# Pressure as a means of adjusting the density of Ti4Co7Si3Ge3 (R3m)

Calculations with r2SCAN in VASP were used to find the pressure at which Ti4Co7Si3Ge3 (R3m) has a density of 7.228 g/cm³, within 0.010 g/cm³. The accessible settings are restricted to 0, 2, 4 and 8 GPa.

We started at 2 GPa and obtained 7.161 g/cm³. So far the result is too low. It is known that pressure raises the density. The search therefore moves to 8 GPa. There the value is 7.360 g/cm³. A straight line through the last two runs reaches the target at about 4.0 GPa. The nearest available setting is 4 GPa, which gave 7.229 g/cm³. This lies within the tolerance of the target value. No further runs are needed.

A complete record of the runs, in the order in which they were made, is given in the table below.

```
pressure (GPa)  density (g/cm³)
2                         7.161
8                         7.360
4                         7.229
```